## Finding the strain along [111] under uniaxial stress that gives ScN (rock salt) the wanted volume per atom

We look for the strain along [111] under uniaxial stress that gives ScN (rock salt) a volume per atom of 11.258 Å³, within 0.010 Å³, using PBEsol calculations in VASP 6.6.1. Keep in mind that calculations are possible at -2, -1, 0, +1 and +2 % only.

Starting at 0 %, the result is 11.180 Å³. So far the result is too low, and it is known that stretching a crystal usually gives it more volume. The search therefore continues with +2 % and obtains 11.324 Å³. The last two runs, joined by a straight line, point to about +1.1 %. At +1 %, the nearest setting available, the result is 11.251 Å³. The target of 11.258 Å³ is now met within the tolerance, and the search is complete.